The question was at which biaxial strain in the (0001) plane the band gap of GaS (P6_3/mmc) would come to 1.635 eV, with a tolerance of 0.020 eV. Calculations with PBE+D2 in ABINIT were used to answer it. Before these calculations, the structures were relaxed with PBE+D3(BJ). The available settings were -1.6, -0.8, 0, +0.8 and +1.6 %, and no runs were made at other values.

At 0 %, the first calculation gave 1.530 eV. The value was below the target. Since a single run gave no direction, we tried -0.8 % next, which gave 1.590 eV.

A straight line through the last two runs reached the target at about -1.40 %. The nearest available setting was -1.6 %, which gave 1.648 eV. The value fell within the tolerance around the target of 1.635 eV, which ended the search.